Adjustment of biaxial strain in the (100) plane to reach the required mean nearest-neighbour distance of Ba2ScVN4 (P4mm)

For Ba2ScVN4 (P4mm), the biaxial strain in the (100) plane was sought at which the mean nearest-neighbour distance equalled 2.122 Å to within 0.001 Å. All runs used PET-OMAD-S in UPET 0.3.1. The calculations could be set up at -3.6, -2.4, -1.2 and 0 % and at no other settings.

At 0 %, the initial run yielded 2.135 Å. Because stretching a crystal usually moves its atoms apart, and because the value so far was too high, the search continued with −1.2 %. This run gave 2.131 Å.

A straight-line estimate through the last two results gave roughly −3.9 %. Rounded to the nearest available setting, −3.6 %, this yielded 2.111 Å. The last two runs, joined by a straight line, indicated about −2.3 %. At −2.4 %, the closest available, the result was 2.121 Å. The result met the target of 2.122 Å within the tolerance, so no further runs were made.